This search looks for the shear strain between [110] and [001] at which the band gap of SiC (zinc blende) equals 1.182 eV within 0.020 eV. Each run is a PBEsol calculation in VASP. In this workflow I am limited to the settings 0, +1.5, +3 and +4.5 %.

The first run, at 0 %, gives 1.235 eV. Because the first run, at the end of the range, gave a value that was too high, I could only move in one direction. I chose +3 % and obtained 1.058 eV.

A linear estimate from the last two runs puts the target near +0.9 %, so I run at +1.5 %, the closest setting available. It gives 1.153 eV. This search found no setting within the tolerance. The target, 1.182 eV, lies between the results of the neighbours 0 % and +1.5 %. I keep +1.5 % as the closest, with 1.153 eV, and a linear estimate between the two gives about +1.0 %.

The following table gives the complete sequence of runs, in the order I ran them.

| strain (%) | band gap (eV) |
|---|---|
| 0 | 1.235 |
| 3 | 1.058 |
| 1.5 | 1.153 |